The following question is considered: at which pressure is a mean nearest-neighbour distance of 2.7798 Å obtained for TiAl (WC type), within 0.0030 Å? It is answered by calculations with MEAM in LAMMPS. The settings open to calculation are restricted to 0, 4, 8 and 12 GPa.

The starting point is 4 GPa, for which 2.8131 Å is found.

Because the current result is too high and pressure usually brings the atoms closer together, the search proceeds to 12 GPa. The value found there is 2.7813 Å. Since this falls within the tolerance, the search is complete, two runs having been made.